**Worked example: a target minimum direct gap among crystals of two elements**

Task: search 12 crystals of two elements for a minimum direct gap of 4.13 eV within 0.20 eV, running PBEsol in SIESTA for one candidate at a time.

Start from formation energy, known for each candidate from earlier calculations.

```
candidate         formation energy (eV/atom)
AlO (I4/mmm)                          −2.329
ZnS (R3m)                             −0.907
Al2O3 (R3m)                           −3.104
Li3Sb (P6_3/mmc)                      −0.636
SiC3 (P-4m2)                           0.401
SiGe5 (P3m1)                           0.010
MgO (wurtzite)                        −2.696
SiGe3 (P-3m1)                          0.020
CaF2 (fluorite)                       −4.144
MgH2 (Pa-3)                           −0.248
ScN (P6_3/mmc)                        −2.193
CaCl2 (Pbcn)                          −2.598
```

Earlier results for crystals of two elements show formation energy and minimum direct gap mostly moving in opposite directions: a higher formation energy, a smaller minimum direct gap. The next candidate is chosen accordingly.

We start with Li3Sb: 1.78 eV.

This is too low, so a crystal with a lower formation energy comes next: ScN, with a formation energy of −2.193 eV/atom. It gives 1.05 eV.

The result for ScN moved away from the target, against the rule of thumb, so formation energy is not all that counts. The search goes on. To bring the value up, we choose a lower formation energy. CaF2 has −4.144 eV/atom and gives 7.48 eV.

A straight line through the last two results puts the target at a formation energy of about −3.128 eV/atom. Of the crystals left, Al2O3 comes nearest (−3.104 eV/atom), and it gives 4.04 eV.

The search ends here: this crystal is the one sought, after four runs.